Which isotropic strain puts the shortest interatomic distance of Al2Au (Fm-3m) where we want it

We want the isotropic strain at which Al2Au (Fm-3m) has a shortest interatomic distance of 2.569 Å, give or take 0.005 Å. The runs below use PBE in the unnamed code. The choice is limited to -3, -2.5, -2, -1.5, -1, -0.5, 0, +1, +2, +2.5 and +3 %, so any answer has to be one of those.

I started at 0 %, which gives 2.625 Å.

The value so far is too high. Since stretching the lattice lengthens the bonds, the next setting to try is -0.5 %, and that gives 2.611 Å.

From the last two results, a straight line hits the target at roughly -2.00 %. The nearest setting, -2 %, gives 2.572 Å.

The result is within the tolerance around the target, which ends the search after three runs.

To keep things easy to follow, all runs are collected below in the order they were done.

| strain (%) | shortest distance (Å) |
|---|---|
| 0 | 2.625 |
| -0.5 | 2.611 |
| -2 | 2.572 |